### Selecting from crystals of space group R3m that contain sulfur by bulk modulus

Runs with PET-OMat-S+D3(BJ) in UPET are used to find a crystal with a bulk modulus of 35.95 GPa, within 1.00 GPa. There are 12 crystals of space group R3m that contain sulfur to choose from, and they are calculated one at a time. For each candidate, the formation energy is already known from previous calculations. The table collects these values.

| candidate | formation energy (eV/atom) |
|---|---|
| BiSb3Te4S2 | -0.20 |
| Zn3HgSeS3 | -0.64 |
| TaCu3SeS3 | -0.57 |
| MoTeS | -0.60 |
| Zn3Cd2SeS4 | -0.73 |
| Hg5TeSe2S2 | -0.14 |
| MgZn4Se4S | -0.80 |
| Cd3HgSe3S | -0.47 |
| Zn2HgS3 | -0.61 |
| ScSbTe2S | -0.70 |
| Cd3HgTe3S | -0.33 |
| Cd4Te2SeS | -0.45 |

The choice of candidates is guided by earlier results. For crystals of space group R3m that contain sulfur, those with a higher formation energy mostly have a lower bulk modulus.

1. MgZn4Se4S is calculated first. It gives 61.45 GPa.
2. Too high a value calls for a higher formation energy. The next candidate is Cd4Te2SeS, at -0.45 eV/atom. The result is 44.69 GPa.
3. The last two results define a straight line. It reaches the target at a formation energy of about -0.27 eV/atom. Cd3HgTe3S is nearest among those left, at -0.33 eV/atom, and it gives 35.99 GPa.

This value is close enough to the target. No further crystal is checked.